Tuning the density of Ga2BAs3 (P3m1) by varying the biaxial strain in the (0001) plane

A value of the biaxial strain in the (0001) plane is looked for at which the density of Ga2BAs3 (P3m1) lies within 0.010 g/cm³ of 5.380 g/cm³. The calculations are done in VASP with PBEsol. The choice of settings is limited, since a run can be set up only at -1, 0, +1 and +2 %.

First, the calculation is run at 0 %, giving 5.297 g/cm³. The result obtained so far is too low. This can be corrected by using the fact that stretching a crystal usually lowers its density. On that basis -1 % is chosen, giving 5.382 g/cm³. The difference from the target, 5.380 g/cm³, is now within the tolerance, so the search can be ended. When the results of the runs are interpolated, a setting of about -0.98 % is found for exactly 5.380 g/cm³.